To find the pressure that gives Mg3BiAs2P (P-6m2) a lattice parameter a of 4.626 Å within 0.003 Å, I ran a series of r2SCAN calculations with VASP 6.6.1. I could run the calculations only at the following settings: 0, 0.5, 1, 1.5 and 2 GPa.

My first calculation was made at 1.5 GPa and gave 4.609 Å.

It is known that pressure usually shortens the lattice parameters. Because the current value was too low, this pointed to 0.5 GPa as the next setting, and the run there gave 4.642 Å.

The last two runs, joined by a straight line, point to about 0.98 GPa. I therefore calculated at 1 GPa and obtained 4.625 Å.

This is within the tolerance, so the search ended there after three runs.

I list the runs here in the order in which they were performed.

```
pressure (GPa)  a (Å)
1.5             4.609
0.5             4.642
1               4.625
```